**Which pressure gives Zn (hcp) the wanted shortest interatomic distance**

At which pressure does the shortest interatomic distance of Zn (hcp) come to 2.607 Å, within 0.006 Å? This was answered with PBEsol calculations in the unnamed plane-wave code. Runs were possible only at -1, 0, 0.9, 2.1, 4.5, 9, 15 and 22.5 GPa.

A first calculation at 0 GPa returned 2.636 Å.

It is known that pressure usually brings the atoms closer together. Because the current value was too high, 4.5 GPa was chosen next. It gave 2.608 Å.

The tolerance was met at this point, and the search for 2.607 Å was complete.